# The pressure required for a set mean nearest-neighbour distance in Hf2GeO6 (C222)

The task is to determine the pressure that brings the mean nearest-neighbour distance of Hf2GeO6 (C222) to 1.839 Å, allowing a deviation of 0.001 Å. Each run is a SevenNet-0 calculation in SevenNet. Consider only 0, 0.5, 1 and 2 GPa, since runs at any other setting are not possible here.

At 0.5 GPa, the calculation yields 1.835 Å.

The value so far is too low. Since pressure usually brings the atoms closer together, the next setting is 0 GPa. It gives 1.839 Å.

This lies within the tolerance, and the search ends.